To see where the volume per atom of TaSiSnC (Pmm2) comes to 15.06 Å³ within 0.10 Å³, I varied the pressure and calculated each case with PBE in VASP. Runs are possible only at 0, 5, 10 and 20 GPa.

I started at 0 GPa and got 17.06 Å³. The last result was too high, and since pressure lowers the volume per atom, 5 GPa was the sensible next setting. That run gave 16.40 Å³.

A linear estimate from the two latest runs gives about 15.2 GPa. The nearest available setting is 20 GPa, and there the result was 15.00 Å³. That falls within the tolerance, so I did not need further runs. It took three runs in all.